The task here is to pick out, from 11 aluminium-doped crystals that contain oxygen, one with a substitution energy of 2.6 eV to within 0.3 eV. The substitution energy is calculated one crystal after another, using PBE in VASP.

We already have the change in volume per atom for all candidates from earlier calculations:

```
candidate  crystal structure                      defect  change in volume (%)
MnSiO4                  Cmmm  Al-doped, cell of 36 atoms                  −0.4
SiO2                     R32  Al-doped, cell of 27 atoms                   2.5
CaCu2O3                 Pmmn  Al-doped, cell of 24 atoms                   2.2
Si2SnO6                   C2  Al-doped, cell of 36 atoms                  −0.1
Mg4SiSnO8              F-43m  Al-doped, cell of 28 atoms                   0.5
HfSiSn2O8               C2/m  Al-doped, cell of 36 atoms                  −2.2
Sc2Si2O7                C2/m  Al-doped, cell of 33 atoms                   1.5
Zn2CdO3                 P3m1  Al-doped, cell of 24 atoms                  −3.6
Ga2CoO4               spinel  Al-doped, cell of 28 atoms                  −0.3
Rh3IrO8                 C2/m  Al-doped, cell of 24 atoms                  −1.6
MgZn4CdO6               P3m1  Al-doped, cell of 36 atoms                  −0.5
```

Among aluminium-doped crystals that contain oxygen, a larger change in volume per atom has mostly gone with a higher substitution energy in earlier results, so the search uses that as a guide.

1. Al-doped MgZn4CdO6 goes first and comes out at −3.2 eV.
2. That's too low, so next is a crystal with a larger change in volume per atom: Al-doped SiO2, at 2.5 %. It gives 2.4 eV.

This result fits, so this crystal is the answer and the search ends.